**Biaxial strain in the (0001) plane needed to reach a target volume per atom in TiMnO3 (R-3)**

At which biaxial strain in the (0001) plane does the volume per atom of TiMnO3 (R-3) reach 10.2 Å³, within 0.1 Å³? This is answered here by calculations with r2SCAN in VASP. The runs were limited to -4.5, -3, -1.5 and 0 %, and any answer has to be chosen from among these settings.

The search starts at 0 %, and the value there is 10.8 Å³. The value so far is too high. Since stretching a crystal usually gives it more volume, the next setting to try is -3 %, which gives 10.4 Å³.

A linear estimate from the last two results puts the target near -4.5 %. We run the closest available setting, -4.5 %, and obtain 10.2 Å³. The value of 10.2 Å³ at -4.5 % meets the target of 10.2 Å³, so the search is complete after three runs.